The aim of this part of the work was to locate the pressure for which the lattice parameter c of HfWO5 (Pmma) equals 6.152 Å within a tolerance of 0.005 Å. The calculations were carried out with PET-MAD-S 1.6 in UPET. Since runs are possible only at 0, 2.5, 5 and 10 GPa, the answer is restricted to these values.

We began at 0 GPa, where the calculation yields 6.254 Å. It is known that pressure usually shortens the lattice parameters. As the current result was too high, this pointed to 2.5 GPa as the next setting, and the run there gave 6.224 Å. Drawing a straight line through the last two points suggests that the target is reached at roughly 8.5 GPa. At the nearest available setting, 10 GPa, the calculation yields 6.150 Å. This value lies within the tolerance, so the search was complete after three runs.

The runs described above are summarized in the following table in the sequence in which they were made.

```
pressure (GPa)	c (Å)
0	6.254
2.5	6.224
10	6.150
```